The aim is to find, among 11 crystals that contain tungsten, one with a formation energy of -0.36 eV/atom ± 0.02 eV/atom. Candidates are calculated one by one with PET-MAD-S 1.6 in UPET 0.3.1.

Known values of the mean atomic mass for all candidates:

```json
[
  {"candidate": "W3Si5Ge", "structure": "Cm", "mean atomic mass (u)": 85},
  {"candidate": "W3P2N", "structure": "R32", "mean atomic mass (u)": 105},
  {"candidate": "W6Mo", "structure": "C2/m", "mean atomic mass (u)": 171},
  {"candidate": "WN", "structure": "wurtzite", "mean atomic mass (u)": 99},
  {"candidate": "In3W", "structure": "Fm-3m", "mean atomic mass (u)": 132},
  {"candidate": "WMoC", "structure": "Pca2_1", "mean atomic mass (u)": 97},
  {"candidate": "TiAl6W", "structure": "C2/m", "mean atomic mass (u)": 49},
  {"candidate": "W3MoSi8", "structure": "P2/m", "mean atomic mass (u)": 73},
  {"candidate": "NbW", "structure": "Cmmm", "mean atomic mass (u)": 138},
  {"candidate": "HfWSi4", "structure": "C2/m", "mean atomic mass (u)": 79},
  {"candidate": "W7Mo", "structure": "P-4m2", "mean atomic mass (u)": 173}
]
```

The choice is guided by earlier results for crystals that contain tungsten. In these, the formation energy is mostly higher where the mean atomic mass is higher.

1. We start with W6Mo, which gives 0.00 eV/atom.
2. To bring the value down, a crystal with a lower mean atomic mass is chosen. This is In3W (132 u), which gives 0.87 eV/atom.
3. The result for In3W moved away from the target, against the rule of thumb. The mean atomic mass is not all that counts. The search continues. To bring the value down, a crystal with a lower mean atomic mass is chosen. This is TiAl6W (49 u), which gives -0.34 eV/atom.

This meets the target of -0.36 eV/atom. The search ends here.